The question is which share of W replaced by Nb brings the lattice parameter b of W3Mo2 (Fmmm) to 4.489 Å, within 0.001 Å. Each run uses MACE-MPA-0 in MACE. Available settings for runs: 0, 4.76, 8.33 and 16.67 %, and none in between.

The first run, at 0 %, gives 4.482 Å.
The first run used the extreme setting and gave a value that is too low, so only settings on one side remain. The next is 4.76 %, which gives 4.489 Å.
This is within tolerance of the target, 4.489 Å, and the search ends after two runs.